# Searching among crystals that contain indium for a chosen density

Calculations with PBE in VASP 6.6.1, made one candidate at a time, are used to find which of 13 crystals that contain indium reaches a density of 8.5 g/cm³, within 0.2 g/cm³. The table below gives the mean atomic mass, already known, for each of the candidates.

| candidate | structure | mean atomic mass (u) |
|---|---|---|
| In2AsP | Pmn2_1 | 83.88 |
| LuInO3 | C2/m | 67.56 |
| InCuO | C2/m | 64.79 |
| InCu2 | P6_3/mmc | 80.64 |
| Y3InN4 | Cmmm | 54.70 |
| YSc4Al4InN10 | P-1 | 31.58 |
| InF3 | R-3c | 42.95 |
| AlGaIn2P4 | P3m1 | 56.28 |
| In2Cu3Ag3 | Pmm2 | 92.99 |
| GaInSbP | I-4m2 | 84.32 |
| Sc2AlInO6 | R3 | 32.77 |
| AlGa3In4As2P6 | Pm | 64.44 |
| Ti2InC | P6_3/mmc | 55.64 |

Among crystals that contain indium, a higher mean atomic mass has usually gone hand in hand with a higher density. That pattern steers the search. We start with Y3InN4, which gives 6.3 g/cm³. The result falls short, pointing to a crystal with a higher mean atomic mass. We take InCu2, at 80.64 u, and obtain 8.6 g/cm³. With that result, the search has found its crystal, after two runs.